# Pressure as a route to a target density in Al2NCl (P3m1)

Calculations with rVV10 in the unnamed plane-wave code serve to find the pressure that brings the density of Al2NCl (P3m1) to 2.58 g/cm³, to within 0.02 g/cm³. Calculations are available only at 0, 2, 4 and 8 GPa, so the answer must be chosen from these settings.

In the first run, at 0 GPa, the value obtained is 2.30 g/cm³. Because pressure raises the density, a value that is too low calls for a move to 4 GPa. That setting gives 2.59 g/cm³. This agrees with the target of 2.58 g/cm³ within the tolerance, so the search ends after two runs.